The question is which strain along [001] under uniaxial stress brings the band gap of Mg2SiGeO6 (Cc) to 4.270 eV within 0.007 eV. It is answered by runs with r2SCAN in GPAW. Results can be obtained at -2.4, -1.2, 0, +1.2 and +2.4 % only.

The first run is at +1.2 % and gives 4.161 eV.

The result lies below the target. The direction is not yet known from a single run. A second run at +2.4 % gives 4.124 eV.

A linear estimate from the last two runs puts the target at about −2.3 %. The closest setting on offer is −2.4 %. It gives 4.271 eV.

This lies within the tolerance. The search ends after three runs.

The following table gives all runs in sequence.

| strain (%) | band gap (eV) |
|---|---|
| 1.2 | 4.161 |
| 2.4 | 4.124 |
| −2.4 | 4.271 |